Finding a crystal with a chosen substitution energy among gallium-doped crystals

Problem: among 14 gallium-doped crystals, find one with a substitution energy within 0.05 eV of 0.36 eV. Method: PBE, in GPAW 26.7.0, calculating one candidate after another. We start from known values. The change in volume per atom of each candidate has been calculated before, and the table shows the results.

```
candidate  crystal structure                      defect  change in volume (%)
Zn2SeS                P6_3mc  Ga-doped, cell of 32 atoms                 1.492
SiGe4C5                   Cm  Ga-doped, cell of 30 atoms                 0.019
Si2Ge                  P-3m1  Ga-doped, cell of 24 atoms                 0.243
SnGeSiC                  R3m  Ga-doped, cell of 32 atoms                -0.421
Si5Ge2C                  R3m  Ga-doped, cell of 32 atoms                -0.121
YAl2             cubic Laves  Ga-doped, cell of 24 atoms                -0.178
Si5Ge3                    Pm  Ga-doped, cell of 32 atoms                 0.659
SiC                     Imm2  Ga-doped, cell of 30 atoms                 0.828
AlMo3                  Pm-3n  Ga-doped, cell of 32 atoms                -0.013
ZnCdSeS                 P3m1  Ga-doped, cell of 32 atoms                -0.252
Si2Ge5Sn                P3m1  Ga-doped, cell of 32 atoms                -1.618
GeSn             zinc blende  Ga-doped, cell of 32 atoms                -1.399
SiGe5                   P3m1  Ga-doped, cell of 24 atoms                 0.766
AuPtSn4                 R-3m  Ga-doped, cell of 24 atoms                -1.453
```

For gallium-doped crystals, earlier results suggest that the substitution energy tends to be higher when the change in volume per atom is larger. We let this guide the search.

1. Starting with Ga-doped GeSn, we find a substitution energy of -0.02 eV.
2. This is too low, so we turn to a crystal with a larger change in volume per atom: Ga-doped SnGeSiC, with -0.421 %. It gives 0.27 eV.
3. Drawing a straight line through the last two points, we expect the target near a change in volume per atom of -0.117 %. The closest remaining candidate is Ga-doped Si5Ge2C, at -0.121 %, which yields 0.37 eV.

That matches the target of 0.36 eV, and the search is complete.